At which pressure does the volume per atom of HfTiV2O8 (P2) reach 11.313 Å³, within 0.010 Å³? We answer this with PBEsol calculations in VASP 6.6.1. Only the settings 0, 1.5, 3 and 4.5 GPa are available for runs.

Start with 1.5 GPa: the result is 11.494 Å³.

So far the result is too high. We know that pressure lowers the volume per atom, so we move to 4.5 GPa and get 11.316 Å³. This is within the tolerance, so the search stops here.